Using SevenNet-l3i5 in SevenNet, we search for the biaxial strain in the (0001) plane at which the density of V2InC (P6_3/mmc) equals 7.270 g/cm³ within 0.020 g/cm³. Runs are possible only at -3, -1.5, 0, +1.5 and +3 %.

The first result, at 0 %, is 7.046 g/cm³.
So far the result is too low, and stretching a crystal usually lowers its density. The search therefore moves to −1.5 %, giving 7.161 g/cm³.
A straight line through the last two results meets the target at about −2.9 %, so we run at the nearest available setting, −3 %, and get 7.282 g/cm³.
This is close enough to the target, and the search ends after three runs.